Search among crystals that contain titanium for a target elastic constant C11

I looked for a crystal among 12 crystals that contain titanium with an elastic constant C11 of 500.5 GPa, within 20.0 GPa, calculating the elastic constant C11 for one candidate at a time with r2SCAN in the unnamed plane-wave code.

The formation energy of each candidate is known from earlier calculations and is listed below.

```
candidate   structure  formation energy (eV/atom)
Ti3AlN4          R-3m                     -1.7751
TiNbC2       I4_1/amd                     -0.9102
TiMoN            P3m1                     -0.9430
Ti2Al5Mo       P4/mmm                     -0.3683
Hf2TiCN2         P3m1                     -1.6594
Ti2Pt2SiGe      P-4m2                     -1.0224
TiCo2Sn       Heusler                     -0.3936
TiTaMoP3         P3m1                     -0.9536
Ti2NbAl5       P4/mmm                     -0.4341
Ti2GaNi2P         R3m                     -0.7914
Zr2TiTaN4      P4/mmm                     -1.6676
HfTi2C3         P-3m1                     -1.0340
```

For crystals that contain titanium, earlier calculations show that the elastic constant C11 mostly falls as the formation energy rises: a higher formation energy usually comes with a lower elastic constant C11. This guided my choice.

The first candidate is TiMoN, whose elastic constant C11 comes out as 455.1 GPa.

To raise the result, I turned to Ti2Pt2SiGe, which has a lower formation energy of -1.0224 eV/atom. Its result is 284.0 GPa.

The result for Ti2Pt2SiGe moved away from the target, contrary to the rule of thumb, so the formation energy is clearly not the only factor. I continued the search from here. Since the result falls short of the target, the next candidate has a lower formation energy. I took Zr2TiTaN4 (-1.6676 eV/atom) and obtained 595.1 GPa.

Because this is too high, I picked Hf2TiCN2 next, with a higher formation energy (-1.6594 eV/atom). The calculation yields 492.0 GPa.

That is within the tolerance of the target, and I stopped the search at this crystal.